Finding the pressure at which O (P4_2/mnm) reaches a wanted volume per atom

We look for the pressure at which O (P4_2/mnm) has a volume per atom of 13.4 Å³ (to within 0.4 Å³), using HSE06+D3 in VASP. Runs can be performed at 0, 2, 4, 6 and 8 GPa, but not at any intermediate setting.

We start at 0 GPa, which gives 19.1 Å³. The value we have is too high, and pressure lowers the volume per atom. This places the next run at 4 GPa, which returns 13.6 Å³. This matches the target of 13.4 Å³ within the tolerance, so the search ends.